## Setting share of Pt replaced by Pd so that TiPtGe (half-Heusler) has the wanted density

We look for the share of Pt replaced by Pd that brings the density of TiPtGe (half-Heusler) to 8.477 g/cm³, within 0.100 g/cm³, calculating each setting with PET-OMat-S in UPET 0.3.1. We can only run the calculations at 0, 25, 50, 75 and 100 %.

The search opens with a run at 0 %, which gives 9.760 g/cm³.
The value from the first run, made at the extreme setting, is too high. With only one direction left, we take 25 % next. The result is 9.106 g/cm³.
A straight line through the last two runs reaches the target at about 49 %. The nearest available setting is 50 %, which gives 8.448 g/cm³.
The run at 50 % gives 8.448 g/cm³, which meets the target of 8.477 g/cm³. The search ends here after three runs.